The question is at which pressure the mean nearest-neighbour distance of Nb2AlC (P6_3/mmc) reaches 2.3208 Å, within 0.0010 Å. This is answered by calculations with PBEsol in the unnamed plane-wave code. Calculations can be carried out at 0, 2, 4 and 6 GPa only.

A first calculation was made at 0 GPa, giving 2.3404 Å. The value so far is too high. Since pressure usually brings the atoms closer together, the next run uses 2 GPa, which gives 2.3335 Å. A straight line through the last two runs reaches the target at about 5.7 GPa. The nearest available setting is 6 GPa, which gives 2.3203 Å. That lies within the tolerance, and no further runs were needed.